To find which of 13 sheets that contain sulfur has an energy above the bulk of 0.577 J/m² within 0.010 J/m², I calculated the candidates one by one using SIESTA 5.4.2 at the vdW-DF-C09 level. The mean nearest-neighbour distance of each candidate is known from earlier calculations and is listed in the following table.

| candidate | form | mean nearest-neighbour distance (Å) |
|---|---|---|
| Al2Ge2S5 | single layer | 2.5222 |
| ZrSeS | 2 layers | 2.6007 |
| TaSeS | single layer | 2.5153 |
| TaS2 | 4 layers | 2.4695 |
| InS | 2 layers | 2.5466 |
| WMoTe2S2 | 2 layers | 2.5276 |
| GeS | 3 layers | 2.4659 |
| YBi2SbS6 | single layer | 2.6979 |
| NbTeS | 2 layers | 2.5857 |
| NbMoS4 | 2 layers | 2.4249 |
| NbSn3S8 | single layer | 2.5366 |
| SnSeS | 2 layers | 2.6510 |
| LuVS6 | single layer | 2.2933 |

Earlier results show a tendency among sheets that contain sulfur: a larger mean nearest-neighbour distance mostly goes with a lower energy above the bulk. This served as a guide for the choice.

I began with NbSn3S8, which gave 0.465 J/m². This is too low, so I turned to a crystal with a smaller mean nearest-neighbour distance: NbMoS4, whose mean nearest-neighbour distance is 2.4249 Å. It gave 0.574 J/m². The calculation for NbMoS4 gave 0.574 J/m², which meets the target of 0.577 J/m².